Calculations with SevenNet-0 in SevenNet are performed on one candidate at a time to find which of 15 crystals of space group I4mm has an elastic constant C33 of 433.6 GPa, within 10.0 GPa.

Values of the volume per atom are available from earlier calculations for all candidates and are collected in the table below.

```
candidate  volume per atom (Å³)
WSiGe                      14.5
LaAl3Hg                    22.1
CaLaAlO4                   12.3
ZrTiMoN3                   10.7
LaAlPbO4                   13.3
EuFe2AsP                   16.2
CuPt2Mo2                   14.8
HfTi2N2O                   10.4
Sr4BiSb                    39.1
Sr3ZrRuO7                  14.6
Zr2HfCN2                   12.4
La4BiSb                    33.7
ScIrSi3                    16.1
TiTaMo                     16.7
LaIn2SiGe                  24.7
```

For crystals of space group I4mm, it is known from earlier results that the elastic constant C33 is mostly lower where the volume per atom is larger. This relation served as a guide in the search.

1. The first candidate is EuFe2AsP, for which an elastic constant C33 of 60.3 GPa is obtained.
2. To raise the result, a crystal with a smaller volume per atom is selected: HfTi2N2O (10.4 Å³). Its calculation yields 427.9 GPa.

This crystal is therefore the one that was sought, and the search was concluded after two runs.